**Matching a target band gap within crystals that contain tin**

Among 9 crystals that contain tin we look for a crystal whose band gap is 0.6 eV to within 0.1 eV. Each candidate is calculated separately with PBE, using the unnamed code. For each candidate, the table lists the mean nearest-neighbour distance obtained in earlier calculations.

```
candidate   structure  mean nearest-neighbour distance (Å)
FeAgSnSb       Pmn2_1                                2.706
SnO2           P3_221                                1.968
ZnSnP2          I-42d                                2.437
ZnSnO2           Imma                                2.077
CdSnP2          I-42d                                2.561
MgZnSnO4         Imma                                2.029
Mg2Sn2As3         R3m                                2.746
CuAuPd2Sn2      P-3m1                                2.745
CuSn4            Ccce                                2.806
```

For crystals that contain tin, earlier results suggest that a larger mean nearest-neighbour distance usually comes with a smaller band gap, so the choice follows that trend.

First, CuSn4 is calculated, with a band gap of 0.0 eV.

A candidate with a smaller mean nearest-neighbour distance should bring the value up. The next one is CdSnP2, whose mean nearest-neighbour distance is 2.561 Å, and it gives 0.2 eV.

A linear estimate places the target near a mean nearest-neighbour distance of 2.071 Å. The next candidate is ZnSnO2 (2.077 Å), the closest of those remaining, with a result of 1.6 eV.

Linear estimate from the last two results: the target should lie at a mean nearest-neighbour distance near 2.423 Å. The closest remaining candidate is ZnSnP2, with 2.437 Å. Its result is 0.7 eV.

With a result this close to 0.6 eV, this crystal is the one looked for, and the search is complete.